Target: a density of 7.66 g/cm³ for Sn3N4 (Fd-3m), to within 0.02 g/cm³, by varying the pressure. Calculations were done with LDA in CP2K. Calculations can only be run at the following settings: 0, 3, 6, 9 and 12 GPa.

We started at 9 GPa, which gives 8.02 g/cm³. Pressure raises the density, as is well established. With the value too high, the search moves to 6 GPa and obtains 7.91 g/cm³. The last two points, joined by a straight line, meet the target at about −0.8 GPa. We used 0 GPa, the nearest setting, which gives 7.67 g/cm³. That falls within the tolerance, which ends the search after three runs.

The full sequence of runs is set out below in the order in which they were made.

```json
[
  {"pressure (GPa)": 9, "density (g/cm³)": 8.02},
  {"pressure (GPa)": 6, "density (g/cm³)": 7.91},
  {"pressure (GPa)": 0, "density (g/cm³)": 7.67}
]
```